The question here is at which share of Y replaced by Bi the volume per atom of YCuO2 (R-3m) reaches 15.113 Å³, within 0.100 Å³. We answer it with PBEsol calculations in VASP. The calculations are restricted to the following settings: 0, 33.3, 66.7 and 100 %.

The initial setting is 33.3 %, and it gives 15.653 Å³.

Because the value lies above the target and the direction is not yet known, we add a run at 0 %. It yields 15.068 Å³.

This is within the tolerance, and the search ends with two runs in total.